Searching crystals that contain silicon for a wanted effective electron mass

Which of 13 crystals that contain silicon has an effective electron mass of 0.761 mₑ, within 0.030 mₑ? We calculate the effective electron mass for one candidate at a time, with PBEsol in SIESTA 5.4.2.

The table below lists the band gap of every candidate, taken from earlier calculations.

| candidate | structure | band gap (eV) |
|---|---|---|
| Hf2SiSnO8 | Imm2 | 2.3 |
| Ga2In2SiO8 | C2/m | 1.5 |
| Si2GeSnO8 | Imm2 | 2.1 |
| HfSi3O8 | Cmmm | 3.1 |
| SiGeSnN4 | Cm | 1.1 |
| ZrSi2GeO8 | Pm | 1.4 |
| Hf2SiGeO8 | I-4 | 4.3 |
| ZnHgSiSe2S2 | P-4 | 1.3 |
| Ti5Pt5Si2Ge3 | R3m | 0.9 |
| SiPbF6 | R-3 | 5.6 |
| SiGeSnO6 | P2 | 2.6 |
| Si3N4 | P31c | 4.5 |
| Cd2SiSnO6 | R3 | 1.6 |

Earlier results show a rule for crystals that contain silicon: if the band gap is larger, the effective electron mass is mostly larger too. The choice follows this rule. We start with SiGeSnN4. Its effective electron mass comes out as 0.277 mₑ. That is too low, so the next crystal should have a larger band gap: HfSi3O8, with 3.1 eV. It gives 0.752 mₑ. This crystal meets the target within the tolerance, and the search ends after two runs.